### Tuning the band gap of GaN (P4_2/mnm) through the share of Ga replaced by Al

Using VASP 6.6.1 and PBEsol, we look for the share of Ga replaced by Al at which the calculated band gap of GaN (P4_2/mnm) equals 3.13 eV, allowing a deviation of 0.09 eV. The set of possible settings is fixed: runs can be made at 0, 25, 50, 75 and 100 %, but not at any other value.

At 0 %, where we start, the calculation gives 1.90 eV.
Run one took an extreme setting and fell short. Settings on one side are all that is left. Trying 50 % gives 2.83 eV.
A linear estimate from the last two runs puts the target at roughly 66 %. The nearest setting available is 75 %, which gives 3.13 eV.
That is close enough to the target of 3.13 eV, and the search stops after three runs.

Here are all the runs from this section, listed in the order they were carried out.

```
share replaced (%)  band gap (eV)
0                            1.90
50                           2.83
75                           3.13
```